At what share of Ta replaced by Zr does the lattice parameter a of Ta (bcc) reach 3.2824 Å within 0.0010 Å? Runs with PBEsol in VASP settle this. Calculations are available only at 0, 3.12, 6.25 and 12.5 %, so the answer must be chosen from these settings.

Starting at 3.12 % gives 3.2886 Å. This is too high, and one run does not show which way to go, so a second run follows at 6.25 %. It gives 3.2969 Å. A linear estimate from the last two results puts the target at about 0.8 %, so the run is made at 0 %, the closest setting available, and gives 3.2823 Å. The target of 3.2824 Å is thereby reached within the tolerance, after three runs in total.